# Control of the thickness of a film with (110) faces to set the surface energy of SnAs (rock salt)

For SnAs (rock salt), the thickness of a film with (110) faces required for a surface energy of 0.511 J/m² within 0.004 J/m² is located by successive r2SCAN runs in GPAW. Calculations are available only at the following settings: 4, 8.1, 12.1 and 16.2 Å.

The first run, at 12.1 Å, gives 0.520 J/m². This is above the target. A second run at 8.1 Å establishes the direction and gives 0.509 J/m². This agrees with the target within the tolerance. The search ends after two runs.